We wanted to find the strain along [11-20] under uniaxial stress at which the minimum direct gap of LaCuO2 (R-3m) came to 2.317 eV, within 0.005 eV, and answered this with LDA calculations in the unnamed plane-wave code. Only 0, +1, +2 and +3 % were open to calculation, so the answer had to be chosen from among these values.

The search started with a run at 0 %, which gave 2.354 eV. With the first run at the end of the available range and its result too high, every remaining candidate lay on one side. We took +1 % next and obtained 2.319 eV. The result was close enough to 2.317 eV, within the tolerance, and the search stopped here.